At which share of Y replaced by Ga does the density of YCuO2 (P6_3/mmc) reach 4.89 g/cm³, within 0.06 g/cm³? We answer this with SevenNet-l3i5 calculations in SevenNet. We can run the calculations only at 0, 25, 50, 75 and 100 %.

Starting at 75 %, we obtain 5.70 g/cm³. The value is too high. With only one run we cannot tell the direction, so a second run at 25 % follows and gives 5.12 g/cm³. The linear estimate from the last two runs points to about 5 %, so we run the nearest setting, 0 %, and get 4.87 g/cm³. This meets the target of 4.89 g/cm³ within the tolerance, which ends the search after three runs.